The biaxial strain in the (001) plane at which TiSi2C3 (I-4m2) reaches a target isotopically pure lattice thermal conductivity at 300 K

For TiSi2C3 (I-4m2), we search for the biaxial strain in the (001) plane at which the isotopically pure lattice thermal conductivity at 300 K equals 126.01 W/(m K) within 0.07 W/(m K). All runs use PET-OMAD-S in UPET 0.3.1. Runs are possible at -1, -0.5, 0, +0.5 and +1 %, and at no other setting.

We start at -1 % and obtain 127.60 W/(m K). The run at the extreme setting returns a value above the target. This leaves settings on one side only, and the next candidate there is 0 %. It yields 126.65 W/(m K). Through the last two results, a straight line hits the target near +0.67 %. At +0.5 %, the nearest setting we can use, we get 126.22 W/(m K). The direction is right, the step too small. At +1 %, further on, we obtain 125.85 W/(m K). Between the neighbouring settings +0.5 % and +1 % the result passes the target 126.01 W/(m K), but neither run lands within the tolerance. Of the two, +1 % gives the closer value, 125.85 W/(m K). Interpolating linearly, we place the target at roughly +0.78 %.